The goal is a lattice parameter a of 4.234 Å, within 0.030 Å, for SnO2 (rutile). The setting to adjust is the share of Sn replaced by Si, and each run uses SCAN in VASP. Runs can only be set up at the following settings: 0, 25, 50, 75 and 100 %.

The first run, at 75 %, gives 4.338 Å. This is too high, and a single run does not show which way to go, so a second run is made at 25 %. It gives 4.625 Å.

The last two runs, joined by a straight line, point to about 93 %. At 100 %, the nearest setting available, the result is 4.175 Å. No setting meets the tolerance. The target of 4.234 Å lies between the results for 75 % and 100 %, two neighbouring settings, but neither is close enough. The closer one is 100 %, with 4.175 Å. A straight line between the two results reaches 4.234 Å at about 91 %.